Runs with PET-MAD-S 1.6+D3(BJ) in UPET 0.3.1 are used to find the pressure that brings the lattice parameter c of MoS2 (R3m) to 17.8211 Å, within 0.0600 Å. Calculations are available only at 0, 2, 4 and 6 GPa.

At 6 GPa, the first run gives 17.1788 Å. 4 GPa comes next and gives 17.4679 Å. It was chosen because the value so far is too low and pressure usually shortens the lattice parameters. By a straight line through the last two points the target lies at about 1.6 GPa. The run at 2 GPa, nearest to it, gives 17.8434 Å. This is within the tolerance, so the search ends after three runs.